The aim is to find the pressure at which ZrHfGe2O8 (I-4) has a band gap of 4.03 eV within 0.01 eV, using PBE calculations in VASP. Runs are available only at 0, 2.5, 5 and 10 GPa.

At 0 GPa, the starting point, the result is 3.91 eV.

With the first run at an end of the range and its result too low, the remaining candidates lie on one side. 5 GPa is run next and gives 4.03 eV.

This meets the target of 4.03 eV within the allowed deviation. No further runs are needed.